## Finding the share of Se replaced by Te for a set lattice parameter a in GaInSe2 (single layer)

At which share of Se replaced by Te does the lattice parameter a of GaInSe2 (single layer) come to 4.12 Å, within 0.01 Å? Calculations with PBEsol in the unnamed code answer this. Runs are possible at 0, 25, 50, 75 and 100 % only.

A first run at 50 % returns 4.02 Å.

Too low so far. Since one run cannot show the direction, the search tries 100 % next, which gives 4.16 Å.

A linear estimate from the last two runs puts the target near 86 %. The run at 75 %, the closest setting available, gives 4.10 Å.

The search ends without a match. The results for 75 % and 100 %, two adjacent settings, enclose 4.12 Å but both miss the tolerance. Of the two, 75 % comes closest with 4.10 Å. Interpolating linearly between them gives an estimate of about 83 %.